**Search among films that contain calcium for a given density of states near the Fermi level**

This memo covers a search through 13 films that contain calcium for a density of states near the Fermi level of 0.71 states/eV per atom, with a tolerance of 0.03 states/eV per atom. I run PBE calculations in VASP 6.6.1 on one candidate at a time. For each candidate, the mean nearest-neighbour distance is known from earlier calculations:

| candidate | crystal structure | film | mean nearest-neighbour distance (Å) |
|---|---|---|---|
| Ca2N(11-20) | R-3m | 5.4 Å | 2.2489 |
| Ca2MgPdPt(100) | Imm2 | 4.3 Å | 2.7006 |
| Ca2LiMg(110) | Heusler | 5.6 Å | 3.2633 |
| CaMnSi(100) | P4/nmm | 9.8 Å | 2.5508 |
| CaSn(100) | Cmcm | 9.6 Å | 3.0778 |
| CaZrCu2Sn2(11-20) | R3m | 6.7 Å | 2.6919 |
| Ca2ZnSn(010) | Amm2 | 6.5 Å | 2.9515 |
| CaLa5(010) | C2/m | 7.5 Å | 3.5734 |
| CaTiBePb2(100) | P4/nmm | 6.7 Å | 2.7287 |
| CaC2(001) | Cmcm | 7.1 Å | 1.7179 |
| CaLiMg2(11-20) | – | 7 Å, Li at the surface | 3.2566 |
| CaMg3Cd2(110) | – | 8 Å, Ca at the surface | 2.9668 |
| SrCaMg2(11-20) | – | 7 Å, Sr at the surface | 3.3262 |

My choice follows a trend from earlier results for films that contain calcium: a larger mean nearest-neighbour distance mostly means a higher density of states near the Fermi level.

For Ca2MgPdPt(100), the first candidate, I get 0.45 states/eV per atom. Since the result is below the target, I picked a crystal with a larger mean nearest-neighbour distance: CaMg3Cd2(110), at 2.9668 Å. It gives 0.50 states/eV per atom. The value lies below the target, which points to a larger mean nearest-neighbour distance. The next candidate is CaLiMg2(11-20), with 3.2566 Å, and it yields 0.87 states/eV per atom. From the last two runs, a straight line reaches the target at a mean nearest-neighbour distance of about 3.1313 Å. I took CaSn(100) (3.0778 Å), the nearest one left, and got 0.75 states/eV per atom. After four runs, I have no candidate to propose. The results and the rule I followed point to a mean nearest-neighbour distance between 2.9668 Å and 3.0778 Å for the wanted crystal, yet every untried candidate lies outside that range. Of the crystals computed, CaSn(100) came closest, with 0.75 states/eV per atom.